Target minimum direct gap of BaSrHfTiO6 (Pmmm) reached through the strain along [001] under uniaxial stress

Calculations with PBEsol in the unnamed code are used to find the strain along [001] under uniaxial stress at which BaSrHfTiO6 (Pmmm) has a minimum direct gap of 2.32 eV, to within 0.01 eV. No settings other than -3, -2, -1 and 0 % were considered in the runs.

A first run at 0 % gives 2.50 eV. Since the value at the extreme setting was already too high, the search is limited to the settings on one side. -2 % is tried next and gives 2.39 eV.

A straight line through the last two runs reaches the target at about -3.3 %. The nearest available setting, -3 %, gives 2.32 eV. This result lies within the tolerance, so no further runs are made.